I sought the share of In replaced by Pb at which the mean nearest-neighbour distance of In2Ru (P4/mmm) reaches 2.7454 Å within 0.0060 Å, using PBEsol calculations in the unnamed code. Calculations can be carried out only at the following settings: 0, 25, 50, 75 and 100 %.

My first run used 100 % and gave a value of 2.8475 Å. Starting from an extreme setting gave a value that was too high. With every remaining setting on one side, 50 % was tried next, and the result was 2.7847 Å.

The last two runs, joined by a straight line, point to about 19 %. At 25 %, the closest available setting, I obtained 2.7481 Å. With this value inside the tolerance, I stopped the search after three runs in total.